Which biaxial strain in the (110) plane gives Mn2FeCo (P4mm) the wanted volume per atom

Target: a volume per atom of 11.33 Å³, within 0.02 Å³, for Mn2FeCo (P4mm). Setting varied: biaxial strain in the (110) plane. Method: PBE in VASP 6.6.1. The accessible settings are limited to -1.5, -0.75, 0, +0.75 and +1.5 %.

At 0 %, the first run yields 11.44 Å³. It is known that stretching a crystal usually gives it more volume. The value so far is too high, so the search continues with −1.5 %, which yields 11.21 Å³. The linear estimate from the last two runs is about −0.72 %. The closest setting available is −0.75 %, which gives 11.33 Å³. With 11.33 Å³ at −0.75 %, the target is met after three runs.